## Screening crystals of three elements for a target mean nearest-neighbour distance

One candidate at a time, Stillinger-Weber runs in LAMMPS look for a crystal among 11 crystals of three elements with a mean nearest-neighbour distance of 2.570 Å, within 0.010 Å.

Already known for all candidates is the mean atomic mass:

```
candidate   structure  mean atomic mass (u)
ZnCd5Te6         P31m                116.09
Cd2SeS          P-4m2                 83.96
HgCdTe2          P3m1                142.05
CdHg3S4          P3m1                105.30
Zn3TeS2          P3m1                 64.64
Hg4TeSe3         Pmm2                145.86
Hg5Te3Se2          Cm                154.37
Zn4Te3Se         P3m1                 90.41
Zn3CdSe4           Cm                 78.05
Zn5Cd2S7          R3m                 55.44
Cd2SeS     I2_12_12_1                 83.96
```

Since a higher mean atomic mass has mostly meant a larger mean nearest-neighbour distance for crystals of three elements in earlier results, the next candidate is picked by its mean atomic mass.

1. HgCdTe2 comes first. Its mean nearest-neighbour distance is 2.799 Å.
2. This is too high. The next candidate should have a lower mean atomic mass. Cd2SeS (P-4m2), at 83.96 u, gives 2.559 Å.
3. To go up, the next choice is Zn4Te3Se, whose mean atomic mass of 90.41 u is higher. It gives 2.568 Å.

With this result the search has found its crystal, after three runs.